The question addressed is at which biaxial strain in the (100) plane the density of states near the Fermi level of NbRuO4 (Cmmm) reaches 0.68 states/eV per atom, within 0.01 states/eV per atom. This is answered by PBE calculations in Quantum ESPRESSO. For this question, results can be obtained at 0, +0.8, +1.6 and +2.4 % only.

A first run was made at 0 %, giving 0.55 states/eV per atom. As the value from the first run, made at the edge of the available settings, was too low, only settings on one side are left to be considered. The run with +0.8 % gives 0.59 states/eV per atom. Drawing a straight line through the last two results gives about +2.60 % for the target. At +2.4 %, the nearest setting available, 0.68 states/eV per atom was found. The value is accepted, since it falls within the tolerance of the target. The search ends after three runs.